Problem: at which pressure does the maximum zone-centre phonon frequency without LO shift of TaNbW2 (F-43m) reach 237.5 cm⁻¹, within 0.9 cm⁻¹? We answer this with PET-OMAD-S calculations in UPET 0.3.1. Calculations are available only at the following settings: 0, 3, 6 and 12 GPa.

Starting at 0 GPa, the calculation yields 228.5 cm⁻¹. Our first choice was an extreme setting, and it produced a value that is too low. Only one side of the range is left to search. Running 3 GPa gives 233.0 cm⁻¹. A straight line through the last two runs reaches the target at about 6.0 GPa. The nearest available setting is 6 GPa, which gives 237.6 cm⁻¹. We have reached the target of 237.5 cm⁻¹ within the tolerance, so we stop.